We run the unnamed code with r2SCAN at several values of the share of Ge replaced by Si until the Debye temperature of VMoGe4 (Cmme) lies within 9 K of 553 K. Runs are possible only at 0, 25, 50 and 87.5 %, and the search therefore stays within this set.

The first run, at 25 %, gives 578 K. Too high. A single run gives no direction, so we add a run at 87.5 %, which yields 721 K.

The direction is wrong. We switch to the other side with a run at 0 %, which yields 533 K. The search ends without a match. Settings 0 % and 25 % sit next to each other and their results enclose 553 K, yet both miss the tolerance. The nearer one is 0 % at 533 K. Interpolating linearly between them gives roughly 11 %.